Goal: find which of 12 films that contain tin has an electron affinity of 4.227 eV, within 0.090 eV. We calculate the electron affinity one candidate at a time with LDA in SIESTA. Before these calculations, all structures had been relaxed with PBE. The table below gives the band gap of each candidate, taken from earlier calculations.

```
candidate,crystal structure,film,band gap (eV)
GeSn(110),zinc blende,"11.0 Å, H-capped",0.25
ZnSnO3(11-20),R3c,10.7 Å,0.74
CaSnO3(001),Pnma,11.2 Å,1.23
SiGe2Sn(110),I-42d,"4.2 Å, H-capped",1.79
Ba2Sn(010),Pnma,11.4 Å,0.39
Rb2SnF6(10-10),P-3m1,16.1 Å,4.89
Si2Sn(100),I-4m2,"6.2 Å, H-capped",0.94
Si5Sn(11-20),P3m1,"4.0 Å, H-capped",2.00
Ge3Sn(100),Pmn2_1,"6.3 Å, H-capped",1.72
SiGeSn2(11-20),P3m1,"6.4 Å, H-capped",1.54
Si2Ge3Sn(11-20),P3m1,"8.2 Å, H-capped",1.05
Si3Sn(11-20),R3m,"10.2 Å, H-capped",0.95
```

The choice is guided by earlier results for films that contain tin, where a larger band gap mostly came with a smaller electron affinity.

Rb2SnF6(10-10) goes first and gives 2.608 eV. Below target. Next is Si5Sn(11-20), with a smaller band gap (2.00 eV). Result: 3.167 eV. That falls short. Trying a smaller band gap with Si3Sn(11-20) (0.95 eV) gives 3.743 eV. Too low, so we chose Ba2Sn(010), with a smaller band gap of 0.39 eV. It gives 1.166 eV. That went the wrong way for Ba2Sn(010). Band gap clearly isn't the whole story, but the search goes on. To bring the value up, the next candidate has a smaller band gap: GeSn(110) (0.25 eV). It returns 4.255 eV. This is the crystal we were looking for, found after five runs.